Using PBE in SIESTA, we search for the biaxial strain in the (001) plane at which the minimum direct gap of Zr3Hf2O10 (I4/mmm) equals 3.00 eV to within 0.02 eV. The calculations, however, can be carried out only at 0, +0.75, +1.5 and +2.25 %, so any answer has to come from among these settings.

At 0 %, the first calculation gives a value of 3.42 eV. The first run was made at one end of the range of settings, and its value came out too high. Only settings on one side of it are left to try, so we turn next to +1.5 %, which gives 3.13 eV. A linear estimate from the last two runs places the target near +2.17 %. The nearest setting we can use is +2.25 %, and there the calculation gives 2.99 eV. That falls within the tolerance, so no further runs are needed, and the search is complete after three runs.